## Identifying which of the crystals of three elements meets a set minimum direct gap

Among 14 crystals of three elements, a crystal with a minimum direct gap of 2.5 eV, within 0.1 eV, was sought. Candidates were calculated one after another using HSE06 in VASP. Structural relaxation had been done earlier with r2SCAN, and those structures were used as input. Values of mean atomic mass, available in advance for all candidates, are listed here.

```
candidate,mean atomic mass (u)
ZrHf3O8 (Amm2),63
HfTiO4 (Pc),48
Zn5Te4S (R3m),87
Mg2SeS (P3m1),40
Cd5Te4Se (I-4m2),115
TlPbI3 (cubic perovskite),158
MgZn4O5 (I-4m2),37
ScAl3N4 (P3m1),23
Y3Sc4N7 (Cm),39
Al7GaP8 (Pm),32
Tl2SnI6 (Fm-3m),143
BaSrO2 (P-6m2),64
Ga3AlAs4 (P-43m),67
ZrPtGe (half-Heusler),120
```

The choice was guided by earlier results for crystals of three elements: in most of them, a higher mean atomic mass came with a smaller minimum direct gap.

For the first candidate, HfTiO4, the calculated minimum direct gap was 5.1 eV.

The result was above the target, so the next candidate had a higher mean atomic mass. This was ZrPtGe (120 u), which gave 2.5 eV.

This crystal was accepted as the one sought, which ended the search.